# Setting the volume per atom of ScInO3 (R32) with the biaxial strain in the (0001) plane: a worked example

Which biaxial strain in the (0001) plane gives ScInO3 (R32) a volume per atom of 12.634 Å³? We accept any result within 0.020 Å³. To find out, we run PBE calculations in VASP 6.6.1. Keep in mind that only a few settings are available. They are -1, 0, +1 and +2 %.

First we try +2 %. We obtain 12.911 Å³. The current value is too high. Here the physics helps, since stretching a crystal usually gives it more volume. The next setting is therefore +1 %. It gives 12.777 Å³.

A straight line through the two latest points crosses the target at roughly -0.1 %. So we go to 0 %, the nearest setting. This gives 12.645 Å³. This value lies within the tolerance. The search ends after three runs.